**Picking a candidate from crystals that contain lead with a given longitudinal speed of sound**

The question is which of 13 crystals that contain lead has a longitudinal speed of sound of 4.6 km/s, within 0.1 km/s. The longitudinal speed of sound is calculated with MACE-MPA-0 in MACE 0.3.16, one candidate at a time.

Earlier calculations give the following volumes per atom for the candidates:

| candidate | structure | volume per atom (Å³) |
|---|---|---|
| Si2GePbN4O2 | P1 | 14.47 |
| Ti5NiPb2B | Amm2 | 16.71 |
| BaGe2PbO6 | Fm-3m | 12.32 |
| SnPbTeS | Pm | 32.49 |
| TiNi4PbO8 | F-43m | 11.34 |
| BaPbSO6 | F-43m | 16.76 |
| Zn2PbS3 | P-3m1 | 19.67 |
| SrAg4PbO4 | C2 | 18.98 |
| PbGeO3 | R32 | 13.33 |
| InPbS2 | P4/mmm | 25.16 |
| Pb5Se4S | I4/mmm | 29.66 |
| Sn4Pb2Se3S3 | P2/m | 27.29 |
| MgSnPbS3 | P3m1 | 23.37 |

Among crystals that contain lead, a larger volume per atom has mostly gone together with a lower longitudinal speed of sound in earlier results, and we can use that to pick candidates.

Starting with Zn2PbS3, the result is 4.1 km/s. Too low. A smaller volume per atom should help, so Ti5NiPb2B is next, with a volume per atom of 16.71 Å³, and it gives 4.7 km/s. So this crystal is the one, found after two runs.